### AlP (zinc blende): setting the band gap with the biaxial strain in the (001) plane

At what biaxial strain in the (001) plane does the band gap of AlP (zinc blende) come to 1.860 eV, within 0.010 eV? Calculations with r2SCAN in GPAW answer this. The available settings are limited to 0, +0.75, +1.5 and +2.25 %.

The first calculation is done at 0 %. It comes out at 1.942 eV.

The first run already used a setting at one end of the range, and its result came out too high. That leaves only the settings on one side, so the next run uses +0.75 %, which gives 1.853 eV. The result falls within the tolerance, so the search is finished after two runs.